We searched for the pressure at which Na4Br3Cl (Pm-3m) had a static permittivity of 6.92, allowing a deviation of 0.10. All runs used PBEsol in VASP 6.6.1. We could only run calculations at 0, 0.5, 1, 1.5 and 2 GPa, so we limited the search to these settings.

Our first run was at 2 GPa. It gave 5.70. We had started at one end of the range, and the result there was already too low. Because no setting lay further out on that side, the search could only continue in the other direction. The next run used 1.5 GPa and returned 5.93. The value moved toward the target but did not reach it. We went further to 1 GPa, which gave 6.25.

From the last two points, a straight line gave about −0.05 GPa for the target. The nearest available setting was 0 GPa. It gave 7.30. A linear estimate from the last two runs put the target near 0.36 GPa. We used 0.5 GPa, the closest setting we could take, and obtained 6.70. No available setting gave a value within the tolerance. The target of 6.92 was between the results for 0 GPa and 0.5 GPa, and since these two were neighbours, there was nothing left to test between them. We recorded 0.5 GPa as the closest, with 6.70, and noted that a straight line between the two results crossed the target at about 0.32 GPa.

For reference, every run from the steps above is collected here in the order it was carried out.

<table>
<tr><th>pressure (GPa)</th><th>static relative permittivity</th></tr>
<tr><td>2</td><td>5.70</td></tr>
<tr><td>1.5</td><td>5.93</td></tr>
<tr><td>1</td><td>6.25</td></tr>
<tr><td>0</td><td>7.30</td></tr>
<tr><td>0.5</td><td>6.70</td></tr>
</table>